Using UPET 0.3.1 with PET-OMat-S+D3(BJ), candidates among 12 lead-doped crystals are calculated one by one until one has a change in volume per atom of 1.253 %, within 0.060 %.

Known distance to the site's neighbours values for the candidates, from earlier calculations:

| candidate | crystal structure | defect | mean distance to neighbours (Å) |
|---|---|---|---|
| Ga2SnI6 | R3 | Pb-doped, cell of 36 atoms | 3.26 |
| SbAs3Te6 | P2_1/m | Pb-doped, cell of 40 atoms | 3.12 |
| Sb2Te3 | R-3m | Pb-doped, −1% biaxial strain in the (0001) plane, cell of 35 atoms | 3.16 |
| BiSbTe2Se | Cm | Pb-doped, cell of 30 atoms | 3.14 |
| BiSb3Te3Se3 | P1 | Pb-doped, cell of 30 atoms | 3.14 |
| BiSbS2I2 | Pmc2_1 | Pb-doped, cell of 24 atoms | 2.85 |
| Rb2SnBr6 | Fm-3m | Pb-doped, cell of 36 atoms | 2.73 |
| Sc3InO6 | R3 | Pb-doped, cell of 40 atoms | 2.35 |
| InAgSe2 | I-42d | Pb-doped, cell of 32 atoms | 2.82 |
| Al2Ga3In3As8 | P3m1 | Pb-doped, cell of 48 atoms | 2.78 |
| Al2InAs3 | P3m1 | Pb-doped, −1% biaxial strain in the (0001) plane, cell of 24 atoms | 2.73 |
| GaInSe2 | R3m | Pb-doped, cell of 28 atoms | 2.74 |

For lead-doped crystals, earlier results link a larger distance to the site's neighbours with a smaller change in volume per atom in most cases. Candidates are picked with this in mind.

1. For Pb-doped SbAs3Te6, taken first, the change in volume per atom is 0.467 %.
2. The result lies below the target. The next candidate therefore has a smaller distance to the site's neighbours: Pb-doped InAgSe2, at 2.82 Å, which gives 1.249 %.

Match found. The search ends with this crystal.